Calculations with PBE in SIESTA are made one candidate at a time to find which of 11 crystals that contain strontium has a formation energy of -0.811 eV/atom, within 0.100 eV/atom.

The mean nearest-neighbour distance of each candidate is known from earlier calculations and is listed below.

| candidate | structure | mean nearest-neighbour distance (Å) |
|---|---|---|
| SrCaMn2Bi4 | P4mm | 3.118 |
| SrRh2 | cubic Laves | 2.902 |
| SrHfSb2Te2 | P4mm | 3.101 |
| Sr2GaCdBi4 | I-4m2 | 3.290 |
| Sr2HfO4 | Pbam | 2.227 |
| BaSrIN | R3m | 2.928 |
| SrNbO3 | Imma | 2.162 |
| Sr2ZrHfO6 | Pmna | 2.187 |
| SrCdF4 | R-3m | 2.412 |
| SrZnO2 | P4/mmm | 2.414 |
| Sr2MgMoO6 | I4/m | 2.090 |

Among crystals that contain strontium, those with a larger mean nearest-neighbour distance have mostly had a higher formation energy in earlier results, and the search uses this as a guide.

For SrCaMn2Bi4, the first candidate, the formation energy comes out as -0.295 eV/atom. This is above the target, so the next candidate has a smaller mean nearest-neighbour distance: BaSrIN, with a mean nearest-neighbour distance of 2.928 Å. It gives -1.375 eV/atom. A straight line through the last two results puts the target at a mean nearest-neighbour distance of about 3.027 Å. Of the remaining candidates, SrHfSb2Te2 comes nearest (3.101 Å) and gives -0.767 eV/atom. The result agrees with the target of -0.811 eV/atom within the tolerance. The search ends with this crystal.